Screening crystals of space group P6_3/mmc for a given effective electron mass

Among 10 crystals of space group P6_3/mmc, one with an effective electron mass of 0.52 mₑ, within 0.03 mₑ, is sought. Calculations use r2SCAN in VASP, for one candidate at a time. For each candidate, the minimum direct gap is known from earlier work. The table collects these results.

| candidate | minimum direct gap (eV) |
|---|---|
| BaPdS3 | 0.577 |
| Ba3CaNb2O9 | 3.680 |
| LiYO2 | 3.890 |
| CaHfO3 | 4.324 |
| GeO2 | 3.648 |
| TiO2 | 3.776 |
| ScZn4AlO7 | 2.396 |
| Li3N | 2.659 |
| SiO2 | 6.048 |
| SnO2 | 2.399 |

Among crystals of space group P6_3/mmc, earlier results link a larger minimum direct gap to a larger effective electron mass in most cases. This guides the search. First comes Li3N. Its result is 0.35 mₑ. Since the result is too low, GeO2 comes next. Its minimum direct gap of 3.648 eV is larger. The calculation gives 0.34 mₑ. The result for GeO2 moved away from the target. This goes against the rule of thumb. So the minimum direct gap is not all that counts. The search goes on. Since the result is too low, LiYO2 comes next. Its minimum direct gap of 3.890 eV is larger. The calculation gives 0.53 mₑ. The crystal matches the target within the tolerance. The search ends.